Finding the share of Al replaced by In at which the shear modulus of AlN (zinc blende) is 70 GPa, within 4 GPa, took several r2SCAN calculations in VASP 6.6.1, which I describe below. I should add that I can only run the calculations at 0, 25, 50, 75 and 100 % and at nothing in between.

I started at 100 % and got 55 GPa.
Because the run at the end of the range already gave too low a value, the remaining candidates all lay on one side of it. Of those, 75 % was next, and it gave 69 GPa.
Since this lies within the tolerance, the search was complete after two runs.